Screening of crystals that contain hydrogen for a prescribed longitudinal speed of sound

Among 8 crystals that contain hydrogen, one with a longitudinal speed of sound of 4.27 km/s within 0.09 km/s is searched for. Each candidate is calculated in turn with PBEsol+D3 using SIESTA 5.4.2.

The table below lists the volume per atom of every candidate, as obtained in earlier calculations.

| candidate | structure | volume per atom (Å³) |
|---|---|---|
| KH | rock salt | 21.6 |
| Rb4HCl3 | P4/mmm | 33.7 |
| Ca4H7F | P-43m | 12.7 |
| KNa3H4 | Pm-3m | 15.8 |
| K3NaH4 | Pm-3m | 19.8 |
| Ca4H3F5 | P-43m | 13.0 |
| NaH | rock salt | 13.3 |
| KNaH2 | P4/mmm | 17.9 |

For crystals that contain hydrogen, earlier calculations indicate that the longitudinal speed of sound is mostly lower where the volume per atom is larger. Candidates are selected with this in mind.

1. A longitudinal speed of sound of 6.88 km/s is obtained for Ca4H7F, the first candidate.
2. Too high. A larger volume per atom is chosen next, that of KH (21.6 Å³), which yields 4.32 km/s.

This matches 4.27 km/s within the tolerance, so the search is concluded with this crystal.